## Reaching a set minimum direct gap in SiPbS4 (I-4) by varying the pressure

Which pressure puts the minimum direct gap of SiPbS4 (I-4) at 0.713 eV, within 0.030 eV? Calculations with PBE+D3 in ABINIT 10.8.3 settle it. All structures had been relaxed with PBEsol before these runs. Runs are only available at 0, 1.5, 3 and 6 GPa.

A first run at 0 GPa gives 1.007 eV. The value from the first run, at the edge of the available settings, is too high. That leaves one direction only, and 3 GPa gives 0.706 eV. That is close enough, so the search stops after two runs. Between the runs, exactly 0.713 eV corresponds to about 2.93 GPa by interpolation.